PBE calculations in Quantum ESPRESSO 7.5, one candidate at a time, seek a band gap of 2.24 eV (within 0.10 eV) among 14 crystals that contain scandium. Earlier calculations give the following values of mean nearest-neighbour distance for the candidates:

```
candidate   structure  mean nearest-neighbour distance (Å)
ScMoN3           P4mm                                 1.93
Mg2ScNbO6      P4/mmm                                 2.08
Sc3S2N           Immm                                 2.39
Ba2ScVN4         P4mm                                 2.16
ScTi2TaO8         I-4                                 1.90
YScInN3          I4mm                                 2.27
LaScO3           Pnma                                 2.17
Mg2ScTaO6       Fm-3m                                 2.14
Sc3AlN4          Cmmm                                 2.19
La2ScAl3O9       Cmmm                                 2.01
Sc5CoSb3     P6_3/mcm                                 2.79
ScMn6Ge6       P6/mmm                                 2.54
Sc2In        P6_3/mmc                                 2.99
ScAl3B2N6        P3m1                                 1.75
```

Among crystals that contain scandium, those with a larger mean nearest-neighbour distance have mostly had a smaller band gap in earlier results, and the choice of candidates follows this.

The search starts with Mg2ScTaO6, whose band gap comes out as 1.06 eV. Since the value is too low, the search moves to a smaller mean nearest-neighbour distance: ScTi2TaO8 (1.90 Å), giving 2.89 eV. A linear estimate from the last two results places the target near a mean nearest-neighbour distance of 1.99 Å. The closest remaining candidate is La2ScAl3O9, at 2.01 Å, giving 2.18 eV. The result is within the tolerance, and this crystal is the one sought.